To find the crystal among 8 crystals of space group P3m1 that contain carbon whose volume per atom is 8.07 Å³, within 0.10 Å³, the candidates were calculated one by one with VASP at the r2SCAN level. The table below lists the known mean atomic mass of all the candidates.

| candidate | mean atomic mass (u) |
|---|---|
| TiTaNbC3 | 59.6 |
| TiSi2C3 | 23.3 |
| HfSi2C3 | 45.1 |
| ZrSi2C3 | 30.6 |
| SiC3 | 16.0 |
| HfWC | 124.8 |
| HfTi2CN2 | 52.4 |
| PtSnPb4C4 | 119.1 |

Earlier results for crystals of space group P3m1 that contain carbon show that those with a higher mean atomic mass mostly also have a larger volume per atom, and this trend was used to guide the choice of candidates.

1. I started with HfSi2C3, and its volume per atom comes out as 12.14 Å³.
2. The value is above the target, so the search moves to a candidate with a lower mean atomic mass. This is SiC3, whose mean atomic mass is 16.0 u, and it gives 8.11 Å³.

That is within the tolerance, which identifies this crystal as the one being searched for.